The task was to identify which of 9 crystals that contain sulfur has a minimum direct gap of 0.60 eV within 0.05 eV. The minimum direct gap was computed successively for individual candidates with PBEsol+D3(BJ) in GPAW. The following table gives the formation energy of the candidates, taken from earlier calculations.

| candidate | structure | formation energy (eV/atom) |
|---|---|---|
| CdHgS2 | P-4m2 | −0.467 |
| Al4TeSe2S | P3m1 | −0.543 |
| MgPbS2 | R-3m | −1.088 |
| Li2Ga2TeS3 | C2 | −0.961 |
| Zn2SeS | R3m | −0.730 |
| Ga2Cu2TeS3 | C2 | −0.515 |
| ZnHgS2 | P-4m2 | −0.557 |
| CdHgS2 | R3m | −0.468 |
| Ga4TeSeS2 | P3m1 | −0.520 |

Earlier results for crystals that contain sulfur show that those with a higher formation energy mostly have a smaller minimum direct gap. This trend was used to guide the choice among the candidates.

The search started with Li2Ga2TeS3, whose minimum direct gap comes out as 2.53 eV.

As the result exceeds the target, we turned to a crystal with a higher formation energy, namely CdHgS2 (P-4m2) (−0.467 eV/atom), which yields 0.27 eV.

Fitting a straight line to the last two points, the target corresponds to a formation energy near −0.539 eV/atom. Al4TeSe2S, at −0.543 eV/atom, is the nearest candidate left and yields 1.28 eV.

A straight line through the two most recent results meets the target at a formation energy near −0.492 eV/atom. The nearest remaining candidate, Ga2Cu2TeS3 with −0.515 eV/atom, gives 0.64 eV.

As this value matches the target within the tolerance, the search ends with this crystal, after four runs in total.